## Searching among crystals that contain aluminium for a given electronic permittivity

Worked exercise: from a list of 11 crystals that contain aluminium, identify one with an electronic permittivity of 8.39, give or take 0.20. The calculations use PBE in VASP and are done one by one. The following table lists the minimum direct gap of the candidates, as found in earlier calculations.

| candidate | minimum direct gap (eV) |
|---|---|
| LaLuAl2O6 (I-42m) | 3.908 |
| Al3BN4 (P-43m) | 3.363 |
| HfAl2PbO6 (P4/mmm) | 2.989 |
| AlN (P6_3/mmc) | 3.223 |
| Al4AsP3 (Cm) | 1.722 |
| ScAlMgO4 (R3m) | 4.261 |
| YAlO3 (cubic perovskite) | 3.445 |
| ScAlO3 (R3m) | 4.343 |
| Al2GaAs2P (I-4m2) | 1.304 |
| GaAl3N4 (P3m1) | 3.181 |
| NaAlMo2O8 (P2) | 2.393 |

We are guided by earlier results for crystals that contain aluminium: within this group, a larger minimum direct gap mostly goes with a lower electronic permittivity. Starting with LaLuAl2O6, the calculation gives 4.50. Too low, so a smaller minimum direct gap is wanted. We take Al4AsP3 (1.722 eV), which yields 8.47. That matches the target of 8.39, so this crystal is the one sought.